Which of 11 crystals of space group R3 had a minimum optical phonon frequency of 105.64 cm⁻¹, within 4.00 cm⁻¹? We calculated one candidate after another with PBEsol in the unnamed code. Values of bulk modulus for all candidates were already available from earlier calculations:

```
candidate      bulk modulus (GPa)
Mg2TiGeSe6                     63
Sr2CaGa3Ge3H3                  54
Sr2CaGa3Sn3H3                  45
TaWMoP3                       235
Y3AlO6                        153
AlGaIn2S6                      89
Ru4Si3Ge                      221
ScAl2GaO6                     217
Si13Ge                         92
NaHf2BiO6                     123
Si13Sn                         88
```

Earlier results for crystals of space group R3 showed that those with a higher bulk modulus mostly had a higher minimum optical phonon frequency, and this guided the choice.

We started with AlGaIn2S6, which gave 73.44 cm⁻¹.

This was too low, so the next candidate had a higher bulk modulus: NaHf2BiO6, at 123 GPa. It gave 105.01 cm⁻¹.

It met the target of 105.64 cm⁻¹, so no further crystals were examined.